**Pressure needed to reach a target volume per atom in PbSb2O6 (P-31m)**

The task is to find the pressure at which PbSb2O6 (P-31m) has a volume per atom of 14.4 Å³, to within 0.1 Å³. The calculations use WC in SIESTA. For this question, results exist at 0, 2.5, 5 and 7.5 GPa only.

At 0 GPa, the starting point, the result is 15.1 Å³. The value so far is too high. Since pressure lowers the volume per atom, the next setting to try is 5 GPa, which gives 14.3 Å³. This meets the target within the tolerance, and the search stops after two runs.